Here we go through 12 crystals that contain zinc, calculating the minimum optical phonon frequency of one at a time with PBE in Quantum ESPRESSO 7.5, until one reaches 120 cm⁻¹ within 4 cm⁻¹.

For each candidate the bulk modulus is already known from earlier calculations:

\begin{tabular}{lrr}
\hline
candidate & structure & bulk modulus (GPa) \\
\hline
Mg2ZnCdS4 & I-42m & 57.90 \\
ZnF2 & rutile & 98.10 \\
MgZn3Se4 & Pmm2 & 53.85 \\
MgZn2HgS4 & P3m1 & 59.41 \\
ZnCdHgS3 & P3m1 & 55.41 \\
Zn2Cd2TeSe3 & Pmm2 & 47.14 \\
MgZn2CdO4 & Amm2 & 105.28 \\
ZnAlInS4 & R3m & 73.95 \\
MgZnF4 & Cmmm & 95.06 \\
ZnCdSeS & Pmm2 & 55.47 \\
SrZn2N2 & P-3m1 & 109.45 \\
MgZnO2 & R-3m & 156.35 \\
\hline
\end{tabular}

The choice is guided by a trend seen in earlier results for crystals that contain zinc: a higher bulk modulus mostly means a higher minimum optical phonon frequency.

First we calculate Mg2ZnCdS4 and obtain 76 cm⁻¹. The result is below the target. Next is MgZnF4, with a higher bulk modulus of 95.06 GPa, which gives 80 cm⁻¹. We need a higher value, so we choose SrZn2N2 with its higher bulk modulus of 109.45 GPa. It gives 121 cm⁻¹. This crystal meets the target of 120 cm⁻¹, so the search stops after three runs.